Setting the lattice parameter a of IrO2 (rutile) through the choice of pressure

The aim is the pressure that brings the lattice parameter a of IrO2 (rutile) to 4.4541 Å, within 0.0020 Å. Calculations with PET-MAD-S 1.6 in UPET answer this. Runs exist for 0, 1.5, 3 and 4.5 GPa and for no other setting.

At 3 GPa, the first run yields 4.4650 Å.

The result is too high. It is known that pressure usually shortens the lattice parameters, which points to 4.5 GPa. The run at 4.5 GPa gives 4.4548 Å. This meets the target within tolerance, which ends the search.